## Searching among crystals that contain niobium for a target formation energy

Which of 13 crystals that contain niobium has a formation energy of -1.0955 eV/atom, within 0.1000 eV/atom? The formation energy is calculated for one candidate at a time, with PBE in SIESTA. For each candidate, the volume per atom has already been calculated. These values are collected in the following table.

| candidate | volume per atom (Å³) |
|---|---|
| TaNbN2 (P31m) | 11.6 |
| NbW3 (Cu3Au type) | 17.0 |
| ScTi6Nb (P-6m2) | 18.2 |
| NbP (I4_1md) | 16.1 |
| Nb3W5 (Im-3m) | 16.8 |
| NbWMo (Fmm2) | 16.7 |
| Hf5NbN6 (P-3m1) | 11.6 |
| Ba2NbRuO6 (Fm-3m) | 13.6 |
| HfNbC2 (P4/mmm) | 11.9 |
| ZrHf2Nb2N5 (R-3m) | 11.5 |
| Nb2O5 (C2/m) | 14.3 |
| TiNbV2O8 (Cmm2) | 10.7 |
| LiNbO3 (R-3) | 11.5 |

In earlier results for crystals that contain niobium, the volume per atom and the formation energy mostly rise together: a larger volume per atom goes with a higher formation energy. This is used to select the next candidate. The calculation for Nb2O5, the first candidate, yields -2.6948 eV/atom. Since the value lies below the target, NbW3 follows, with its larger volume per atom of 17.0 Å³. It yields 0.4985 eV/atom. According to a straight line through the last two points, the target lies at a volume per atom of about 15.7 Å³. The remaining candidate closest to this is NbP (16.1 Å³), giving -1.0363 eV/atom. The result falls within the tolerance, and the search among the crystals stops here after three runs.